Tuning the volume per atom of Ge (Ia-3) by pressure

The aim is to find the pressure at which the volume per atom of Ge (Ia-3) reaches 20.425 Å³, within 0.050 Å³. Calculations with Tersoff in LAMMPS 22 Jul 2025 answer this. Calculations could be carried out at 0, 1, 2, 3 and 4 GPa and at no other settings.

Run one is at 0 GPa, with a result of 20.981 Å³.
The result so far is too high. It is known that pressure lowers the volume per atom. The next run therefore uses 2 GPa. It gives 20.439 Å³.
The tolerance is met, and the search stops after two runs.